This section searches 8 crystals that contain cobalt for a c-axis product of resistivity and mean free path of 11.39 ×10⁻¹⁶ Ω m², with a tolerance of 1.00 ×10⁻¹⁶ Ω m². We compute the c-axis product of resistivity and mean free path of one candidate after another with r2SCAN in the unnamed plane-wave code. All structures enter these calculations after a prior relaxation with PBEsol.

The table below lists the Fermi velocity for every candidate, taken from earlier calculations.

| candidate | mean Fermi velocity (×10⁵ m/s) |
|---|---|
| CoNiSi2 (P4/mmm) | 4.14 |
| CoAs (NiAs type) | 5.11 |
| TiAlCoRh (P4mm) | 2.89 |
| CoRuSi2 (P4/mmm) | 4.06 |
| CoNiCuMo (I-4m2) | 3.03 |
| TiAlCoPt (P4mm) | 3.22 |
| CoCu2Mo (P4mm) | 3.36 |
| TiCoIr2 (P4mm) | 2.78 |

The choice of the next candidate follows a trend seen in earlier results for crystals that contain cobalt: a higher Fermi velocity mostly comes with a smaller c-axis product of resistivity and mean free path.

1. A first calculation, for CoNiCuMo, returns 34.97 ×10⁻¹⁶ Ω m².
2. We are above the target and move to CoNiSi2, whose Fermi velocity of 4.14 ×10⁵ m/s is higher. This gives 11.18 ×10⁻¹⁶ Ω m².

The calculation for CoNiSi2 gives 11.18 ×10⁻¹⁶ Ω m², which meets the target. The search takes two runs in all.